To find the biaxial strain in the (001) plane that brings the band gap of SrO2 (Cmcm) to 4.45 eV (within 0.01 eV), I ran a series of HSE06 calculations with VASP. The crystal structures were relaxed beforehand with r2SCAN, not with the method used for these values. The settings available are -1, 0, +1 and +2 %. No other values can be run.

The run at 0 % is the starting point, and it yields 4.41 eV. This falls short of the target. To find out which way to move, the next run is at +1 %, and it comes out at 4.35 eV. Drawing a straight line through the last two points puts the target near −0.7 %. The closest setting I can use is −1 %, and it gives 4.45 eV. That is within the tolerance, so the search stops here.

Here is the full list of runs, in the order I ran them:

| strain (%) | band gap (eV) |
|---|---|
| 0 | 4.41 |
| 1 | 4.35 |
| −1 | 4.45 |